### Determination of the biaxial strain in the (100) plane at which AgCNO (Cmcm) attains a specified minimum optical phonon frequency

The task is to find the biaxial strain in the (100) plane at which AgCNO (Cmcm) has a minimum optical phonon frequency of 24.75 cm⁻¹, to within 0.60 cm⁻¹. The answer is sought through r2SCAN+D3(BJ) calculations in the unnamed code. Runs can be performed only at -1, 0, +1 and +2 %.

Starting at +2 %, one obtains 27.58 cm⁻¹.

At the extreme setting used first, the value was too high. This leaves only the settings on one side to be tried. The run at 0 % gives 21.67 cm⁻¹.

The straight line through the two most recent results meets the target at about +1.0 %. The nearest possible setting is +1 %, and it gives 24.96 cm⁻¹.

With 24.96 cm⁻¹ at +1 %, the result is within tolerance, and the search ends after three runs.

For reference, the runs are set out below in the order in which they were made.

```json
[
  {"strain (%)": 2, "min. optical phonon at Γ (cm⁻¹)": 27.58},
  {"strain (%)": 0, "min. optical phonon at Γ (cm⁻¹)": 21.67},
  {"strain (%)": 1, "min. optical phonon at Γ (cm⁻¹)": 24.96}
]
```